Which strain along [100] under uniaxial stress gives GaCuTe2 (I-42d) a mean nearest-neighbour distance of 2.564 Å? We accept any result within 0.001 Å. To find out, we run PBEsol calculations in VASP. Only the following settings can be chosen for a run: -1.5, 0, +1.5 and +3 %.

The first run is at 0 %. It gives 2.568 Å.

The current value is too high. Here the physics helps, since stretching a crystal usually moves its atoms apart. The next setting is therefore -1.5 %. It gives 2.564 Å.

We have hit the target within the tolerance. The search is over.